This search looks for a crystal with a Fermi velocity of 7.997 ×10⁵ m/s, within 0.300 ×10⁵ m/s, among 14 crystals of two elements. The Fermi velocity is calculated with WC in Quantum ESPRESSO 7.5, one candidate at a time. PBE was used for an earlier relaxation of the crystal structures.

Each candidate's mean atomic mass is available before the search starts. The values are as follows.

```
candidate   structure  mean atomic mass (u)
WMo2             Fmmm                125.25
ScAg2          I4/mmm                 86.90
Pd3Pt      Cu3Au type                128.59
PtW3       Cu3Au type                186.65
PdBi        NiAs type                157.70
BiTe             R-3m                168.29
FeO          P4_2/mmc                 35.92
PtBi        NiAs type                202.03
NiBi        NiAs type                133.84
MnW              Cmmm                119.39
NiPt           P4/mmm                126.89
Ni3Pd           P-6m2                 70.62
PdTe        NiAs type                117.01
CoCu          WC type                 61.24
```

The choice of candidates is guided by earlier results for crystals of two elements. In these, the Fermi velocity is mostly higher when the mean atomic mass is higher.

1. The search begins with PtBi, which gives a Fermi velocity of 8.678 ×10⁵ m/s.
2. The value exceeds the target. A crystal with a lower mean atomic mass is chosen next: BiTe, at 168.29 u. It gives 11.270 ×10⁵ m/s.
3. The rule of thumb fails for BiTe, whose result moved away from the target. This shows that the mean atomic mass does not explain everything. The search proceeds. Since the value is too high, the next crystal needs a lower mean atomic mass. PdTe has a mean atomic mass of 117.01 u. Its calculated value is 5.809 ×10⁵ m/s.
4. Fitting a straight line to the last two results gives a mean atomic mass of about 137.56 u. Of the candidates left, NiBi is closest, with 133.84 u. It yields 5.899 ×10⁵ m/s.
5. The value falls short of the target. A crystal with a higher mean atomic mass is chosen next: PdBi, at 157.70 u. It gives 8.207 ×10⁵ m/s.

This crystal meets the tolerance. The search among candidates is complete.